### Finding the biaxial strain in its plane that gives Sb2SeS2 (single layer) a specified ionisation energy

At which biaxial strain in its plane does the ionisation energy of Sb2SeS2 (single layer) come to 5.30 eV, within 0.01 eV? Calculations with PBEsol+D3(BJ), carried out in VASP, are used to answer this. Before these calculations, the structures were relaxed with r2SCAN. Only the settings -1.5, 0, +1.5 and +3 % are available for the runs.

At 0 %, the first calculation yields 5.28 eV.
The result lies below the target, and one run alone does not indicate the direction of change. A second run at +1.5 % gives 5.33 eV.
Neither 0 % nor +1.5 % gives a result within the tolerance, although the target of 5.30 eV lies between them and they are neighbours among the available settings. The nearer one is 0 %, with 5.28 eV. By linear interpolation, the target would be reached at about +0.6 %.